We want to find the share of Mg replaced by Cd at which MgZnO2 (Pmmm) has a density of 5.867 g/cm³, give or take 0.100 g/cm³. The runs use MACE-MPA-0 in MACE. The set of settings that can be run is fixed to 0, 33.3, 66.7 and 100 %.

We start at 0 % and get 5.085 g/cm³.
With the first run at the end of the range already too low, every remaining candidate lies on one side. The workflow picks 33.3 % and obtains 5.877 g/cm³.
Since the value is within the tolerance, the workflow stops at this point.